Which of 10 crystals that contain aluminium has a bulk modulus of 171 GPa, within 6 GPa? We calculate the bulk modulus with r2SCAN in the unnamed plane-wave code, one candidate after another.

Earlier calculations give the volume per atom of each candidate, as the following table lists.

```
candidate   structure  volume per atom (Å³)
Al2Ga2As3P       Fmm2                  22.2
AlIn2Sb3        P-3m1                  26.6
AlCuWMo         F-43m                  14.6
AlGa5SbAs5       P3m1                  23.8
TiAl2W3C2        P3m1                  13.2
InAlSb2          P3m1                  32.2
Hf3AlC2      P6_3/mmc                  15.2
ZrAl2O5          Cmcm                  11.1
Ti2Al5W        P4/mmm                  15.5
Al3GaO6           R-3                   9.3
```

Earlier results establish a rule that holds for crystals that contain aluminium: as the volume per atom rises, the bulk modulus mostly falls. This rule steers the search.

1. We begin with Al2Ga2As3P, which gives 78 GPa.
2. The value falls short of the target, so we move to ZrAl2O5, whose volume per atom of 11.1 Å³ is smaller. It gives 171 GPa.

With this value within the tolerance, the search has found its crystal after two runs.